**Selecting a crystal by its effective hole mass from among crystals of four elements**

Among 15 crystals of four elements, one is sought with an effective hole mass of 0.42 mₑ, within 0.06 mₑ. Since each effective hole mass must be calculated with PBE in VASP 6.6.1, the candidates are taken one by one. The table below lists the minimum direct gap of every candidate, taken from earlier calculations.

```
candidate   structure  minimum direct gap (eV)
LaYSc2O6       P4/mmm                     2.56
Al2GaBAs4          Pm                     0.42
AlGa5In2N8       P3m1                     0.53
NaSnBr2Cl      P4/mmm                     0.50
SrZr2SnO6        Pmm2                     3.16
La2YAlO6          R-3                     4.25
LuAlGa2S6          R3                     1.27
CaHf2PbO6       I-42m                     3.40
LiAgSO4          P6_3                     2.80
CaZn6CdS8       P-42m                     1.87
Cs6IBrO2       P4/mmm                     0.32
LiYTeO           P3m1                     0.64
Al2Ga2AsP3       Fmm2                     1.58
MgPbC2N4         C2/m                     1.59
Ba2NbSbO6        Amm2                     0.94
```

The choice is guided by earlier results for crystals of four elements, which show that those with a larger minimum direct gap mostly have a larger effective hole mass.

1. Starting with SrZr2SnO6, the effective hole mass is found to be 1.67 mₑ.
2. The result exceeds the target. The next candidate therefore has a smaller minimum direct gap: CaZn6CdS8 (1.87 eV), which gives 0.51 mₑ.
3. According to a straight line through the last two points, the target lies at a minimum direct gap of about 1.77 eV. The remaining candidate closest to this is MgPbC2N4 (1.59 eV), giving 0.44 mₑ.

Since this is within the tolerance, this crystal is the one that was looked for.